We wish to determine the strain along [001] under uniaxial stress for which BeS (zinc blende) has a volume per atom of 14.31 Å³, allowing a tolerance of 0.01 Å³. Each trial is a calculation with PBE, carried out in the unnamed code. The search is restricted to the settings at which runs can be performed, namely -3, -2, -1 and 0 %.

We begin at −2 %, which yields 14.37 Å³. Because stretching a crystal usually gives it more volume, a result that is too high tells us on which side of the current setting to look. The next run uses −3 % and yields 14.31 Å³. This agrees with the target within the tolerance, and the search concludes.